**Identification of a crystal with a given maximum zone-centre phonon frequency without LO shift among crystals of space group Pmm2 that contain sulfur**

Calculations with Stillinger-Weber in LAMMPS are made, one candidate after another, to find which of 15 crystals of space group Pmm2 that contain sulfur reaches a maximum zone-centre phonon frequency without LO shift of 369 cm⁻¹ within 4 cm⁻¹.

The following table gives the mean atomic mass of every candidate, which is available beforehand:

```
candidate     mean atomic mass (u)
Zn4TeSe2S                     72.4
Zn4TeSeS2                     66.5
Cd8Te6SeS                    111.0
Zn4SeS3                       54.6
Hg4Te2SeS                    146.1
Cd3HgSe2S2                    95.0
ZnCdSeS                       72.2
CdHgSeS                      106.0
CdHgTeS                      118.2
Zn2Hg2Te2SeS                 112.3
ZnHgTeS                      106.4
Cd6Te2SeS3                    92.1
Zn3HgSe2S2                    77.3
Zn4Te2SeS                     78.5
ZnHgSeS                       94.3
```

Within crystals of space group Pmm2 that contain sulfur, earlier calculations show that a lower maximum zone-centre phonon frequency without LO shift mostly accompanies a higher mean atomic mass. Candidates are chosen with this in mind. The first calculation concerns ZnHgSeS, and the result is 424 cm⁻¹. Since the value is too high, CdHgTeS is calculated next, its mean atomic mass (118.2 u) being higher. The result is 348 cm⁻¹. The last two results, joined by a straight line, suggest a mean atomic mass of about 111.6 u. Among the candidates not yet calculated, Cd8Te6SeS (111.0 u) is closest. It gives 345 cm⁻¹. The result for Cd8Te6SeS moved away from the target, contrary to the rule of thumb. The mean atomic mass is therefore not the only factor, and the search continues. As the result falls short of the target, the next candidate should have a lower mean atomic mass. CdHgSeS, with 106.0 u, gives 354 cm⁻¹. Since the value is too low, Cd3HgSe2S2 is calculated next, its mean atomic mass (95.0 u) being lower. The result is 371 cm⁻¹. The search thus ends with this crystal, whose value matches the target of 369 cm⁻¹ within the tolerance.